### Matching a required formation energy within a set of crystals that contain zinc

Among 8 crystals that contain zinc, one is sought whose formation energy equals -0.280 eV/atom within 0.040 eV/atom. The candidates are calculated one after the other with SevenNet-0 in SevenNet 0.13.0.

The table below lists the volume per atom of each candidate, as obtained in earlier calculations.

```json
[
  {"candidate": "Zn2GeO4 (I-42d)", "volume per atom (Å³)": 12.6},
  {"candidate": "ZnCdO2 (Pmc2_1)", "volume per atom (Å³)": 14.6},
  {"candidate": "HgZnTe2 (P3m1)", "volume per atom (Å³)": 33.0},
  {"candidate": "Zn3CdO4 (Cm)", "volume per atom (Å³)": 13.5},
  {"candidate": "Zn2InAgSe4 (I-42m)", "volume per atom (Å³)": 26.3},
  {"candidate": "ZnBeHg2Te4 (Pmm2)", "volume per atom (Å³)": 30.9},
  {"candidate": "MgZn3Se2S2 (Amm2)", "volume per atom (Å³)": 22.6},
  {"candidate": "ZnCd3HgTe4Se (C222)", "volume per atom (Å³)": 33.7}
]
```

Since earlier results for crystals that contain zinc show that a larger volume per atom mostly accompanies a higher formation energy, this relation serves as a guide in choosing among the candidates. The first crystal calculated is ZnCdO2, with a result of -1.243 eV/atom. As the value falls short of the target, the next candidate should have a larger volume per atom. This is ZnBeHg2Te4, at 30.9 Å³, which gives -0.289 eV/atom. The result matches the target of -0.280 eV/atom within the tolerance, so this crystal is the one looked for, found after two runs.